The aim was to identify the biaxial strain in the (100) plane at which WMo (Cmmm) has a strain normal to the plane of 1.590 %, within 0.200 %. To this end, EAM calculations were carried out with LAMMPS. No runs are possible at settings other than -2, -1, +1 and +2 %.

The search was started at -1 %, where 0.812 % was found.

The value obtained so far was too low. Since a crystal that is stretched in a plane usually gets thinner across it, the search moved to -2 %, which gave 1.673 %.

The target of 1.590 % is thus met within the tolerance, and the search was concluded after two runs.

Interpolation between the runs places a value of exactly 1.590 % at about -1.90 %.